From 13 crystals of three elements, find one with a refractive index of 2.93, to within 0.04. Candidates are calculated singly with PBEsol in VASP 6.6.1.

Given data: the band gap of every candidate, taken from earlier calculations.

| candidate | structure | band gap (eV) |
|---|---|---|
| NaBiS2 | R-3m | 1.4 |
| MgCdSe2 | I-42d | 1.5 |
| LiSrH3 | cubic perovskite | 1.6 |
| AlAuS2 | P6_3/mmc | 1.4 |
| AlInO3 | R-3 | 2.6 |
| Hf3TiO8 | I-42m | 3.4 |
| CaBrCl | Cmmm | 4.7 |
| HfPbO3 | R3m | 2.9 |
| AlNO4 | P3_221 | 5.5 |
| ZrHfO4 | Pmmn | 4.2 |
| Sr2PbO4 | I4/mmm | 1.4 |
| RbInTe2 | I4/mcm | 1.0 |
| YBiO3 | P-3m1 | 2.0 |

Since earlier results for crystals of three elements mostly pair a larger band gap with a lower refractive index, this trend directs the search.

1. For AlNO4, the first candidate, the calculation gives 1.73.
2. Since the value is too low, the search moves to a smaller band gap. The choice is NaBiS2 (1.4 eV), which gives 2.94.

Match found. The search is complete after two runs.